## ZrCrCN (R3m): maximum atomic spin moment against biaxial strain in the (0001) plane

At what biaxial strain in the (0001) plane does the maximum atomic spin moment of ZrCrCN (R3m) reach 1.81 μB, within 0.01 μB? To be settled by LDA calculations in SIESTA. Structures were relaxed beforehand with PBEsol. We are restricted to -1.5, -1, -0.5 and 0 %. Any other setting cannot be run.

The first calculation, at -0.5 %, comes out at 1.92 μB.

Since the value is too high and one run cannot show the trend, a run at -1.5 % follows. It gives 1.81 μB.

Inside the tolerance, so search finished. Total: two runs.